We determine the thickness of a film with (11-20) faces at which the work function of TaN (WC type) reaches 3.891 eV to within 0.020 eV, using WC calculations performed with SIESTA. The geometries used here were obtained from an earlier relaxation with PBE. Runs could be performed exclusively at 4.4, 5.9, 7.4 and 8.9 Å, and no intermediate settings were considered.

At 7.4 Å, the first result is 4.181 eV. This value is too high, and since a single run does not indicate the direction of change, a second run is made at 8.9 Å. It gives 4.206 eV. The direction proved wrong. A run at 5.9 Å, on the opposite side, gives 4.126 eV. Moving further in the same direction, a run at 4.4 Å is performed, giving 3.883 eV. This value lies within the tolerance, and the search therefore ends after four runs.